At which pressure does the minimum direct gap of MgZn3O4 (Pm) reach 3.168 eV, within 0.009 eV? Calculations with HSE06@PBE in GPAW 26.7.0 are used to answer this question. All structures entered the calculations already relaxed, the relaxation having been done with PBE. Calculations are available only at the following settings: 0, 2, 4, 6 and 8 GPa.

A first calculation at 0 GPa yields 2.992 eV. With the extreme setting of the first run giving too low a result, every remaining candidate lay on a single side of it. Of these, 2 GPa was tried next, and the calculation returned 3.041 eV. Drawing a straight line through the last two points places the target near 7.2 GPa. The run is made at 8 GPa, the nearest possible setting, and returns 3.172 eV. The result falls within the tolerance, which concludes the search.